The volume per atom of CaTiO3 (I4/mcm) was calculated with MACE at the MACE-MPA-0 level for several values of the strain along [110] under uniaxial stress, until a value of 11.576 Å³ was reached within 0.010 Å³. Only the settings -1.5, -0.75, 0, +0.75 and +1.5 % could be sampled in the calculations.

The first calculation, performed at -0.75 %, yielded 11.471 Å³. The value obtained so far was too low. Since stretching a crystal usually gives it more volume, the search moved to 0 %, which gave 11.521 Å³. Linear estimation from the last two runs gives approximately +0.82 %. The calculation was therefore performed at +0.75 %, the nearest setting available, and gave 11.571 Å³. With this value, the target is reproduced within the tolerance, and the search was terminated.